I look for the biaxial strain in the (0001) plane that gives HfSnSe2S2 (P3m1) an in-plane stress of 4.067 GPa, within 0.500 GPa. Method: r2SCAN+rVV10, run in VASP 6.6.1. My choice is limited to -3, -1.5, +1.5 and +3 %.

At +1.5 % the result is 2.236 GPa.

The value so far is too low. Since more stretching needs more tensile stress, I moved to +3 %, which gave 4.210 GPa.

That meets the target of 4.067 GPa, and I end the search.

By interpolation, I estimate 4.067 GPa at about +2.89 %.